We seek the pressure at which HfCl3 (P6_3/mcm) has a volume per atom of 24.03 Å³ (tolerance 0.10 Å³). The volume per atom is calculated with r2SCAN+D3(BJ), using VASP. The available settings are 0, 0.5, 1, 1.5 and 2 GPa. Runs cannot be performed anywhere else.

The first run, at 0.5 GPa, gives 24.79 Å³. The current result is too high. Given that pressure lowers the volume per atom, 1.5 GPa is the sensible next choice, and it yields 23.73 Å³.

A linear estimate from the last two runs puts the target near 1.22 GPa. We take the closest setting, 1 GPa, and obtain 24.22 Å³. So no available setting reaches 24.03 Å³ within the tolerance: 1 GPa and 1.5 GPa are neighbours whose results lie on either side of it. We settle on 1 GPa, the closer of the two, with 24.22 Å³. By linear interpolation the target corresponds to about 1.19 GPa.